### A target minimum direct gap among crystals of three elements

I wanted to find which of 8 crystals of three elements has a minimum direct gap of 1.23 eV, within 0.20 eV, calculating the minimum direct gap for one candidate at a time with G0W0@PBE in VASP. The crystal structures were relaxed beforehand with PBEsol.

I list the candidates with their mean atomic mass, which was available before the search.

```
candidate          mean atomic mass (u)
Hf2GeO6 (P-3m1)                   58.40
Al2GaP3 (P3m1)                    36.10
Ga2InP3 (Cm)                      57.86
BaLiAs (P6_3/mmc)                 73.06
K2GeF6 (P-3m1)                    29.42
Mg3ZnO4 (R-3m)                    25.29
AlGaO3 (R3m)                      28.94
B2BiAs (P-4m2)                    76.38
```

I guide the choice by a trend seen in earlier results for crystals of three elements: those with a higher mean atomic mass mostly have a smaller minimum direct gap.

1. I began with K2GeF6, whose minimum direct gap I calculated as 10.52 eV.
2. Since the value exceeds the target, I took BaLiAs, whose mean atomic mass is higher at 73.06 u. The result was 1.40 eV.

The calculation for BaLiAs gave 1.40 eV, which meets the target of 1.23 eV. The search took two runs.